Which strain along [001] under uniaxial stress gives Co3PtSi2Ge2 (Pm) a mean nearest-neighbour distance of 2.3236 Å, within 0.0005 Å? We answer this with PBEsol calculations in CP2K. The answer has to come from a fixed set of settings, because runs are possible only at -2, -1, 0, +1 and +2 %.

The first run, at 0 %, gives 2.3281 Å.

So far the result is too high. We know that stretching a crystal usually moves its atoms apart. This points us to -1 %, and the run there gives 2.3259 Å.

The last two runs, joined by a straight line, put the target at about -2.0 %. We take -2 % as the nearest setting and find 2.3233 Å.

That value lies close enough to the target, 2.3236 Å, and we stop after three runs.